SnPbSeS (R3m): finding the share of Se replaced by Te that gives a chosen volume per atom

At what share of Se replaced by Te does the volume per atom of SnPbSeS (R3m) reach 27.934 Å³, within 0.200 Å³? Calculations with r2SCAN+rVV10 in the unnamed code answer this question. Only the settings 0, 33.3, 66.7 and 100 % can be computed.

The search starts at 66.7 %, where the value is 28.302 Å³.

This is too high. One run does not show which way to go, so a second run follows at 33.3 %. It gives 27.528 Å³.

Between the neighbouring settings 33.3 % and 66.7 %, the result passes the target of 27.934 Å³. Neither setting comes within the tolerance. The closest value belongs to 66.7 % and is 28.302 Å³. An estimate by straight-line interpolation gives about 51 % for the target.